At which pressure does the lattice parameter a of Ti3Al2Mo3C4 (P-3m1) reach 3.0319 Å, within 0.0030 Å? This is answered here by calculations with PBEsol in CP2K 2026.2. The data set covers the settings 0, 4, 8 and 12 GPa and no others.

We begin at 0 GPa, where the calculation gives 3.0500 Å.

Because pressure usually shortens the lattice parameters, a result that is too high tells us which side to search on. The next run uses 8 GPa and gives 3.0139 Å.

A linear estimate from the last two results puts the target near 4.0 GPa. We run the closest available setting, 4 GPa, and obtain 3.0314 Å.

This is within the tolerance, so the search ends here.